### Adjusting biaxial strain in the (110) plane to reach a target in-plane stress in HfSiO4 (I4_1/amd)

This search looks for the biaxial strain in the (110) plane that brings the in-plane stress of HfSiO4 (I4_1/amd) to -3.727 GPa within 0.700 GPa. All runs use r2SCAN in the unnamed code. At present, the calculations can be carried out at -2, -1, +1 and +2 % only.

The first run, at -2 %, gives -7.376 GPa. At present the value is too low. Physics tells us that more stretching needs more tensile stress, so -1 % comes next. Its result is -3.611 GPa. Here the result falls within the tolerance around the target -3.727 GPa, and the search ends.